For Cd6TeSe3S2 (Pm), a band gap of 0.856 eV is wanted, within 0.006 eV. The strain along [001] under uniaxial stress that gives it is found from r2SCAN calculations in GPAW. No settings other than -1.6, -0.8, 0, +0.8 and +1.6 % can be used for the runs.

A first run at 0 % gives 0.801 eV.

The value is too low. Which way to go cannot be told from one run. A second run at -1.6 % gives 0.855 eV. This lies within the tolerance of the target. The search is finished after two runs.